Determination of the biaxial strain in the (0001) plane at which BN (wurtzite) attains a specified minimum direct gap

Calculations with HSEsol in VASP are carried out at several values of the biaxial strain in the (0001) plane until the minimum direct gap of BN (wurtzite) lies within 0.03 eV of 9.68 eV. The geometries were taken from an earlier relaxation with PBE. Runs can be performed only at 0, +1, +2 and +3 %.

The initial run is made at 0 % and gives 9.84 eV. At the extreme setting used first, the value was too high. This leaves only the settings on one side to be tried. The run at +1 % gives 9.67 eV. That result lies within the tolerance, and the search is complete. An interpolation between the runs places the exact value of 9.68 eV at about +0.94 %.